Using HSE06@PBE in GPAW, I searched 11 crystals of space group R-3c that contain oxygen for a minimum direct gap of 3.128 eV, within 0.090 eV, one calculation at a time. Before these calculations, I had relaxed the crystal structures with PBE. Each candidate's mean atomic mass was available before the search:

| candidate | mean atomic mass (u) |
|---|---|
| Cs6Br4O | 103 |
| CdSiO3 | 38 |
| CdCO3 | 34 |
| AlBiO3 | 57 |
| Sr3CdPtO6 | 61 |
| LuYO3 | 62 |
| LiNbO3 | 30 |
| GaInO3 | 47 |
| Cs6Cl4O | 87 |
| Rb3AuO2 | 81 |
| K3CO3F | 25 |

To pick the next candidate, I leaned on a pattern seen in earlier results for crystals of space group R-3c that contain oxygen: where the mean atomic mass is higher, the minimum direct gap is mostly smaller.

I began with AlBiO3 and got 3.671 eV.

Since the value is too high, I chose Sr3CdPtO6, with a mean atomic mass of 61 u, which is higher. The result is 3.657 eV.

The result is above the target, so I picked Rb3AuO2, whose mean atomic mass is higher at 81 u. It gives 3.347 eV.

The value is too high, so the next candidate has a higher mean atomic mass: Cs6Cl4O, at 87 u, giving 3.340 eV.

That is too high, so next comes a crystal with a higher mean atomic mass: Cs6Br4O, with 103 u. It gives 3.156 eV.

So this is the crystal the search was meant to find.